Using RPBE in SIESTA, the pressure is varied until the band gap of ZrHfPb2O6 (R3m) lies within 0.005 eV of 3.114 eV. Structures used here come from an earlier relaxation with PBE. The available settings were limited to 0, 1.5, 3 and 6 GPa.

With the setting at 3 GPa, the first result is 3.091 eV. Since the value is below the target and a single run gives no direction, a second run follows at 1.5 GPa, giving 3.115 eV. That result lies close enough to 3.114 eV, so no further run is needed.